Candidates for a given elastic constant C11 from crystals that contain indium

The question is which of 11 crystals that contain indium has an elastic constant C11 of 117.8 GPa, within 4.0 GPa. The elastic constant C11 is calculated one candidate at a time with PBEsol in VASP 6.6.1. Earlier calculations give the formation energy for every candidate. The following table lists them.

\begin{tabular}{lrr}
\hline
candidate & structure & formation energy (eV/atom) \\
\hline
InAgAu & half-Heusler & -0.06 \\
Al2InAs3 & P3m1 & -0.33 \\
MgIn3 & Cu3Au type & -0.06 \\
GaIn2Cu3O6 & P-3m1 & -1.22 \\
AlGa2InP4 & I-42m & -0.39 \\
InCu2Ag & P-3m1 & 0.19 \\
KGaIn2 & F-43m & 0.03 \\
GaIn2Bi2P & I-4m2 & 0.02 \\
In3AsP2 & P-4m2 & -0.19 \\
LuInPd2 & Heusler & -0.84 \\
GaInAs2 & P3m1 & -0.22 \\
\hline
\end{tabular}

Within crystals that contain indium, the formation energies and elastic constants C11 from earlier results mostly move in opposite directions. A higher formation energy thus points to a lower elastic constant C11. This guides which candidate is tried next. The search begins with GaIn2Cu3O6, which gives an elastic constant C11 of 180.3 GPa. The result exceeds the target. So we choose AlGa2InP4, whose formation energy is higher at -0.39 eV/atom. Its result is 119.7 GPa. The tolerance is met by this crystal. The search took two runs in total.